To find which of 12 crystals that contain potassium reaches a density of 2.42 g/cm³ within 0.10 g/cm³, the candidates are calculated one by one with MACE-MPA-0 in MACE 0.3.16.

Already known for all candidates, the mean atomic mass is collected in the table below.

```json
[
  {"candidate": "KNaO", "structure": "half-Heusler", "mean atomic mass (u)": 26.0},
  {"candidate": "KOs2S6", "structure": "Fd-3m", "mean atomic mass (u)": 68.0},
  {"candidate": "KInP2S7", "structure": "C2", "mean atomic mass (u)": 40.0},
  {"candidate": "KInSeO", "structure": "Pmm2", "mean atomic mass (u)": 62.2},
  {"candidate": "KAuO2", "structure": "Cmcm", "mean atomic mass (u)": 67.0},
  {"candidate": "KTiBiO4", "structure": "P4/nmm", "mean atomic mass (u)": 51.4},
  {"candidate": "KLiTaNbO6", "structure": "R3", "mean atomic mass (u)": 41.6},
  {"candidate": "KScO2", "structure": "R-3m", "mean atomic mass (u)": 29.0},
  {"candidate": "KLaScTaO6", "structure": "P4mm", "mean atomic mass (u)": 50.0},
  {"candidate": "CsKH4SO5", "structure": "Cm", "mean atomic mass (u)": 24.0},
  {"candidate": "K2Na2I2O", "structure": "I4/mmm", "mean atomic mass (u)": 56.3},
  {"candidate": "Rb2KAuO", "structure": "P4/mmm", "mean atomic mass (u)": 84.6}
]
```

The choice of the next candidate draws on earlier results for crystals that contain potassium: there, a higher mean atomic mass mostly accompanies a higher density.

The first candidate is KAuO2, with a density of 5.30 g/cm³.

Next comes KScO2, chosen for its lower mean atomic mass of 29.0 u because the last result was too high, and it yields 3.41 g/cm³.

Too high a result points to a lower mean atomic mass, and CsKH4SO5, at 24.0 u, is calculated next, yielding 2.49 g/cm³.

Here the tolerance is met, and this crystal is the one that was looked for.